Here I determine, with HSE06 calculations in the unnamed plane-wave code, the strain along [010] under uniaxial stress at which Sr2MnO3 (Immm) has a uniaxial stress of -0.960 GPa within 0.200 GPa. Only the settings -1, -0.5, +0.5 and +1 % can be calculated here.

My first run is at -1 % and yields -2.100 GPa. Because more stretching needs more tensile stress and the current value is too low, the next setting to try is +0.5 %. It gives 0.944 GPa. A straight line through the last two runs reaches the target at about -0.44 %. The nearest available setting is -0.5 %, which gives -1.048 GPa. This falls within the tolerance, so I ended the search.